At which pressure does the mean nearest-neighbour distance of CdP2 (Pna2_1) reach 2.2613 Å, within 0.0020 Å? HSE06 calculations in VASP 6.6.1 are used to find out. Runs are available only at 0, 1, 2, 3 and 4 GPa.

At 0 GPa, the starting point, the result is 2.2971 Å.
Because pressure usually brings the atoms closer together, a value that is too high calls for a move toward 1 GPa. That run gives 2.2873 Å.
From the last two runs, a straight line places the target at roughly 3.7 GPa, so the nearest available setting, 4 GPa, is run next and gives 2.2619 Å.
This meets the target of 2.2613 Å within the allowed deviation. No further runs are needed.

The runs described above are summarized below in chronological order.

```
pressure (GPa),mean nearest-neighbour distance (Å)
0,2.2971
1,2.2873
4,2.2619
```